Among 13 crystals that contain aluminium, we look for one with a minimum direct gap of 2.564 eV ± 0.050 eV. Candidates are calculated one by one with RS-DDH in VASP 6.6.1. Relaxation of the structures was done first, with r2SCAN.

Already known for every candidate is its mean atomic mass:

```
candidate   structure  mean atomic mass (u)
Al3As2P         I-4m2                 43.63
AlIn2AsP2       I-4m2                 65.58
AlAs         P4_2/mnm                 50.95
AlGa2AsP2       I-4m2                 50.55
Al3SbAs2        I-4m2                 58.76
AlN          P4_2/mnm                 20.49
AlB2AsP2        I-4m2                 30.91
AlGa5As2P4       P3m1                 54.11
AlSiP            P3m1                 28.68
AlP          P4_2/mnm                 28.98
AlSb         P4_2/mnm                 74.37
InAlN2         Pmn2_1                 42.45
AlGeP            P3m1                 43.53
```

In earlier results for crystals that contain aluminium, mean atomic masses and minimum direct gaps mostly move in opposite directions. A higher mean atomic mass thus suggests a smaller minimum direct gap.

For AlGa5As2P4, the first candidate, the minimum direct gap is 1.504 eV. Too low, so next a crystal with a lower mean atomic mass: InAlN2, at 42.45 u. It gives 2.428 eV. The result is below the target. A lower mean atomic mass is needed, so AlB2AsP2 (30.91 u) comes next and gives 1.349 eV. AlB2AsP2 does not follow the guide, as its result moved away from the target. So more than mean atomic mass matters, and the search continues. To raise the result, the next crystal has a lower mean atomic mass: AlSiP, 28.68 u, giving 2.535 eV. That is the crystal we were looking for, found after four runs.